# Search for the biaxial strain in the (001) plane that gives WO3 (P4/nmm) a target mean nearest-neighbour distance

The search concerns WO3 (P4/nmm): which biaxial strain in the (001) plane gives a mean nearest-neighbour distance of 1.8236 Å, within 0.0020 Å? It is carried out with r2SCAN in VASP. The available settings are limited to -3, -2, -1 and 0 %.

The search begins at 0 %, which gives 1.8292 Å. So far the result is too high. It is known that stretching a crystal usually moves its atoms apart. The next setting was therefore -1 %, which gave 1.8192 Å. No setting meets the target. The results for the neighbouring settings -1 % and 0 % bracket 1.8236 Å, yet both fall outside the tolerance. -1 % comes closest, at 1.8192 Å. A straight line between the two results reaches the target near -0.6 %.